Which of 14 crystals that contain indium reaches a minimum direct gap of 0.494 eV, within 0.050 eV, is settled by calculation. With r2SCAN in VASP, the candidates are treated one at a time. A word on the structures: they were relaxed with PBEsol before the calculations reported here. The table below gives the mean atomic mass of each candidate, which is known beforehand.

| candidate | structure | mean atomic mass (u) |
|---|---|---|
| Ba2In2O5 | Ima2 | 64.92 |
| AlIn2P3 | I-4m2 | 58.26 |
| AlIn2Sb3 | I-4m2 | 103.65 |
| AlIn2N3 | I-4m2 | 49.77 |
| ScIn3O6 | R3 | 48.54 |
| ScIn2Cu3O6 | C2/m | 46.77 |
| Ga2InP3 | C222_1 | 57.86 |
| Ga2InSbP2 | I-4m2 | 73.00 |
| AlIn2As3 | I-4m2 | 80.23 |
| AlIn2Sb2As | I-4m2 | 95.84 |
| YAl2InN4 | Pmm2 | 39.21 |
| Al2GaInP4 | R3m | 45.30 |
| AlGaInSb3 | Imm2 | 96.13 |
| Ga3InN4 | P-43m | 47.50 |

Among crystals that contain indium, a higher mean atomic mass has mostly gone together with a smaller minimum direct gap in earlier results, and the search makes use of this.

Starting with Ba2In2O5, we find a minimum direct gap of 1.446 eV. Since the value is too high, the next candidate is AlIn2Sb2As, with a higher mean atomic mass of 95.84 u. Its result is 0.515 eV. The result meets the target of 0.494 eV within the tolerance, and this crystal is the one sought.